The question is at which pressure the density of NiRuSi4 (R-3m) reaches 5.49 g/cm³, within 0.01 g/cm³. Calculations with r2SCAN in VASP answer it. The available settings are limited to 0, 2.5, 5 and 7.5 GPa.

The first run is at 0 GPa. It gives 5.41 g/cm³.

The current value is too low. From physics, pressure raises the density. The search therefore moves to 2.5 GPa. This run gives 5.48 g/cm³.

The result falls inside the tolerance. The search is complete.